Finding the share of Al replaced by Ga that sets the lattice parameter c of ScAl2InN4 (Imma)

At what share of Al replaced by Ga does the lattice parameter c of ScAl2InN4 (Imma) reach 8.6763 Å, to within 0.0080 Å? We answer this with calculations using PBEsol in VASP. It should be borne in mind that the computations are limited to 0, 25, 50, 75 and 100 %.

The opening run is made at 0 %, and it returns 8.6227 Å. With the first run made at a limit of the range and its value too low, settings on only one side are left for consideration. 25 % is selected next. The result is 8.6495 Å. Drawing a straight line through the two most recent results, we expect the target near 50 %. We therefore run at 50 %, the closest setting to hand, and obtain 8.6788 Å. This is within the tolerance, so the search stops here.